### Picking a crystal from crystals that contain sulfur by its effective electron mass

Which of these 15 crystals that contain sulfur has an effective electron mass of 0.105 mₑ, within 0.020 mₑ? I calculated the effective electron mass with LDA in CP2K 2026.2, one candidate at a time.

For each candidate, the minimum direct gap from earlier calculations is as follows.

```
candidate    structure  minimum direct gap (eV)
Zn3SeS2          I-4m2                      1.7
Zn3Cd3SeS5          Cm                      1.1
Zn3HgSeS3         P3m1                      0.7
Sc2CdS4         spinel                      0.7
HgPbS2            P3m1                      0.8
BiSBr             Pnma                      1.8
Mg3Cd2Se2S3        R3m                      1.6
Cd5Te2Se2S        Imm2                      0.3
Ca3SO6          P2_1/m                      3.5
Cd6SeS5           P3m1                      0.6
Mg6Te2SeS3        Pmm2                      1.9
MgPbSeS           Pmm2                      1.4
ZrSnSe2S2         P3m1                      1.1
Cd5HgS6           P3m1                      0.5
Mg5HgS6           P3m1                      1.2
```

I chose the next candidate using a trend from earlier results for crystals that contain sulfur: where the minimum direct gap is larger, the effective electron mass is mostly larger as well.

For Mg6Te2SeS3, the first one I calculated, the effective electron mass is 0.199 mₑ. Too high. I moved to MgPbSeS, whose minimum direct gap is smaller at 1.4 eV, and got 0.401 mₑ. MgPbSeS did not follow the rule of thumb and moved away from the target, so minimum direct gap alone does not decide it. The search goes on. To bring the value down I chose Cd5Te2Se2S, with a smaller minimum direct gap (0.3 eV). It gives 0.042 mₑ. A straight line through the last two results puts the target at a minimum direct gap of about 0.5 eV. The nearest candidate left is Cd5HgS6 (0.5 eV), and it gives 0.070 mₑ. Too low. I moved to Zn3HgSeS3, whose minimum direct gap is larger at 0.7 eV, and got 0.097 mₑ. This crystal is the match, and the search is finished after five runs.